### On the choice of pressure for a specified volume per atom in CdPbTeS (P4/mmm)

Calculations with PET-OMat-S, carried out in UPET, are used to find the pressure at which CdPbTeS (P4/mmm) has a volume per atom of 28.496 Å³, to within 0.060 Å³. At settings other than 0, 0.5, 1 and 2 GPa, no runs could be done.

A first run is made at 0 GPa. It gives 28.818 Å³. It is known that pressure lowers the volume per atom. With the current value too high, the search therefore moves to 1 GPa, where the result is 28.201 Å³. Drawing a straight line through the two most recent results gives an estimate of about 0.52 GPa. At the nearest available setting, 0.5 GPa, the value is 28.499 Å³. The result therefore agrees with the target of 28.496 Å³ within the tolerance, and no further run is needed.